## The biaxial strain in the (001) plane at which HfNb2MoN4 (P2/m) reaches a target volume per atom

We look for the biaxial strain in the (001) plane that brings the volume per atom of HfNb2MoN4 (P2/m) to 11.038 Å³ within 0.030 Å³, using PBEsol in VASP 6.6.1. Runs are possible at 0, +1, +2 and +3 %, and at no other setting.

The first run, at 0 %, gives 10.640 Å³. The current result is too low. We use the fact that stretching a crystal usually gives it more volume and choose +1 % as the next setting. This run gives 10.804 Å³. A linear estimate puts the target at about +2.4 %. The closest available setting is +2 %, which yields 10.967 Å³. The last step went the right way but not far enough, so we go on to +3 %. It gives 11.128 Å³. Neither +2 % nor +3 % gives a result within the tolerance, although the target 11.038 Å³ lies between them and no setting exists in between. The best available choice is +2 %, with 10.967 Å³. A linear estimate puts the target near +2.4 %.